Which of 11 crystals of space group I-4m2 has a minimum direct gap of 4.257 eV, within 0.090 eV? We calculate the minimum direct gap for one candidate at a time with PBEsol in CP2K.

Known values of the formation energy from earlier calculations are given for all candidates in the table below.

```
candidate  formation energy (eV/atom)
MgZn2O3                         −1.84
LaTaO4                          −3.17
GaB2PN2                         −0.39
MgZn2Se3                        −0.80
Hf2SiSnO8                       −2.79
ZrHfO4                          −3.58
ZrGeO4                          −2.49
Hf2SiPbO8                       −2.58
MgZn2S3                         −0.99
HfGeO4                          −2.57
MgZn2Te3                        −0.49
```

For crystals of space group I-4m2, earlier results link a higher formation energy to a smaller minimum direct gap in most cases. The choice of candidates follows this rule. Starting with ZrGeO4, we get 3.163 eV. The value is too low. ZrHfO4, with a lower formation energy of −3.58 eV/atom, comes next and gives 4.250 eV. The result for ZrHfO4 is 4.250 eV. This meets the target, and the search is complete.